A target band gap among crystals that contain selenium

The goal is a band gap of 2.016 eV, with a tolerance of 0.080 eV, among 9 crystals that contain selenium. We work through them one by one with PBEsol+SOC calculations in Elk 10.4.9. Just so it's clear, the relaxation of the structures was done earlier, with PBEsol. What we already know for every candidate is the mean atomic mass, listed here.

| candidate | mean atomic mass (u) |
|---|---|
| Cu3Se2 (P4mm) | 70 |
| Rb2Se (antifluorite) | 83 |
| CdSe (zinc blende) | 96 |
| Na2Se (antifluorite) | 42 |
| K2Se (antifluorite) | 52 |
| PdSe2 (Pa-3) | 88 |
| Li2Se (antifluorite) | 31 |
| Cd2SeS (P-4m2) | 84 |
| SnSe (rock salt) | 99 |

Among crystals that contain selenium, a higher mean atomic mass has mostly gone with a smaller band gap in earlier results, so we can use the mean atomic mass as a guide.

We start with Li2Se, and its band gap comes out at 2.689 eV. We're over the target, so the next candidate should have a higher mean atomic mass. K2Se has 52 u, and it comes out at 2.011 eV. That meets the target of 2.016 eV within the tolerance, so this crystal is the answer. The search took two runs.